**Tuning the in-plane stress of LuYNi4Si4 (C2/m) by biaxial strain in the (001) plane**

The question for this entry: at which biaxial strain in the (001) plane does the in-plane stress of LuYNi4Si4 (C2/m) reach -4.5 GPa, within 0.4 GPa? We answer it with PBEsol calculations in VASP. Runs are possible only at -1.5, -0.75, +0.75 and +1.5 %.

We start at +0.75 % and get 2.1 GPa.
The value so far is too high. Since more stretching needs more tensile stress, the next setting to try is -1.5 %, which gives -4.7 GPa.
This is within the tolerance, and the search is complete after two runs.
For exactly -4.5 GPa, interpolation between the runs gives about -1.434 %.